**Screening crystals of space group P4/mmm that contain palladium for shear modulus**

Among 11 crystals of space group P4/mmm that contain palladium, one with a shear modulus of 60.44 GPa, to within 0.90 GPa, is sought. Each candidate is calculated in turn with EAM in LAMMPS 22 Jul 2025.

Earlier calculations give the volume per atom for every candidate, as listed below.

| candidate | volume per atom (Å³) |
|---|---|
| FeAgPd6 | 14.600 |
| CoNi2Pd | 12.117 |
| Co3PdPt2 | 12.956 |
| Fe4CoPd5 | 13.321 |
| FeCoPd2 | 13.260 |
| FePd | 13.125 |
| Au6PdPt | 16.413 |
| Ni3Pd | 12.014 |
| CoNi6Pd | 11.487 |
| FeNiPdPt | 13.035 |
| Fe9Pd2Pt | 12.426 |

The choice among crystals of space group P4/mmm that contain palladium is guided by earlier results. Within crystals of space group P4/mmm that contain palladium, a larger volume per atom mostly comes with a lower shear modulus. FeNiPdPt comes first and gives a shear modulus of 56.24 GPa. The result falls short of the target. Fe9Pd2Pt, whose volume per atom is smaller at 12.426 Å³, follows and gives 42.54 GPa. Contrary to the rule, Fe9Pd2Pt leads away from the target. The volume per atom alone does not decide the outcome, and the search continues. With the value too low, the next candidate is CoNi6Pd, with a smaller volume per atom (11.487 Å³). It yields 70.12 GPa. Linear estimation places the target at a volume per atom near 11.817 Å³. Among the candidates left, Ni3Pd lies nearest, at 12.014 Å³, and its result is 60.15 GPa. This crystal satisfies the target, and no further candidates are needed.